The search is for one of 13 films with (110) faces with a work function of 4.8 eV, give or take 0.1 eV. Each candidate is calculated in turn with vdW-DF-C09 in SIESTA 5.4.2.

We can start from earlier results, which give the following values of mean nearest-neighbour distance for the candidates.

```
candidate        crystal structure                    film  mean nearest-neighbour distance (Å)
MoSi2(110)                  I4/mmm                   6.8 Å                                2.567
Li4Cd2AgAu(110)                  –  9 Å, Au at the surface                                2.734
V4Co5Si6(110)                    –   9 Å, V at the surface                                2.297
LiBi(110)                   P4/mmm                  21.3 Å                                3.120
InNi2Sn(110)               Heusler                   6.7 Å                                2.653
TiNbAl2Ag4(110)                  –  8 Å, Nb at the surface                                2.716
CoSi2(110)                       –  9 Å, Si at the surface                                2.306
Li2CdAg(110)                     –  9 Å, Ag at the surface                                2.758
TiAl2Ag4W(110)                   –   8 Å, W at the surface                                2.687
Li4Cd2CuAg(110)                  –  9 Å, Cu at the surface                                2.642
V(110)                         bcc                  16.7 Å                                2.518
Co5Mo4Si6(110)                   –  9 Å, Mo at the surface                                2.310
TiTaAl2Ag4(110)                  –  8 Å, Ta at the surface                                2.691
```

Previous results give us a rule of thumb for films with (110) faces. When their mean nearest-neighbour distance is larger, their work function is mostly smaller, and this guides the choice.

The first candidate is Li4Cd2CuAg(110), with a work function of 3.3 eV. The value lies below the target. A crystal with a smaller mean nearest-neighbour distance should help, so CoSi2(110) (2.306 Å) is next, giving 4.9 eV. So this is the crystal we set out to find, and it took two runs to get there.